Finding the strain along [11-20] under uniaxial stress that gives AlGa2InS6 (R3) a wanted band gap

At which strain along [11-20] under uniaxial stress does the band gap of AlGa2InS6 (R3) reach 0.738 eV, within 0.009 eV? This is answered with PBE+D3 calculations in CP2K 2026.2. Possible runs are restricted to the settings -1.5, 0, +1.5 and +3 %.

Starting at 0 %, the value comes out as 0.761 eV.

This is too high, and one run does not show which way to go, so a second run is made at +1.5 %. It gives 0.718 eV.

Result: no setting found. Between 0 % and +1.5 % there is no further setting to try, and the target 0.738 eV lies between their results without either being within the tolerance. Closest: +1.5 %, 0.718 eV. Estimated crossing by a straight line: about +0.8 %.